Target: a formation energy of −0.3280 eV/atom, within 0.0300 eV/atom. Candidates: 10 crystals that contain phosphorus. Method: PBEsol in VASP, one calculation per candidate. Here is the volume per atom for each candidate, taken from earlier calculations.

| candidate | volume per atom (Å³) |
|---|---|
| SrZrPd2P2 (R3m) | 20.37 |
| In5SbP4 (I-4m2) | 27.08 |
| In4Sb2AsP (P-42m) | 30.59 |
| Ga8As5P3 (P2) | 21.64 |
| In2Pt10AsP (Pmmm) | 15.86 |
| ZrPN3 (Amm2) | 14.50 |
| Ga5In2Sb5P2 (Cm) | 27.41 |
| Ba3AsPS8 (P3m1) | 25.16 |
| Ga4Sb2AsP (P-42m) | 24.80 |
| BaCaPd4P4 (I4/mmm) | 17.58 |

In earlier results for crystals that contain phosphorus, a higher formation energy mostly came with a larger volume per atom, so the volume per atom serves as a guide.

First up is In4Sb2AsP, which gives −0.1001 eV/atom.

That is too high, so a crystal with a smaller volume per atom is next: Ga5In2Sb5P2, whose volume per atom is 27.41 Å³. It gives −0.1188 eV/atom.

Too high, so the next pick has a smaller volume per atom. That is Ga4Sb2AsP, at 24.80 Å³, and it comes out at −0.1892 eV/atom.

Joining the last two results with a straight line suggests a volume per atom near 19.65 Å³. Among those left, SrZrPd2P2 is nearest with 20.37 Å³. It comes out at −0.8094 eV/atom.

Below target. Next is Ga8As5P3, chosen for its larger volume per atom (21.64 Å³), and it gives −0.3443 eV/atom.

This is the crystal we were looking for, found after five runs.